At which biaxial strain in the (10-10) plane does AlGaCu2O4 (P-3m1) attain a density of 5.64 g/cm³, within 0.01 g/cm³? The question was addressed by a series of PBEsol calculations in VASP 6.6.1. Runs can be carried out at 0, +1.2, +2.4 and +3.6 % and at no other settings.

The first setting tested was 0 %, giving 5.73 g/cm³. It is known that stretching a crystal usually lowers its density. Because the current value is too high, +1.2 % was chosen next, and it yielded 5.64 g/cm³. This lies within the tolerance, and the search was completed.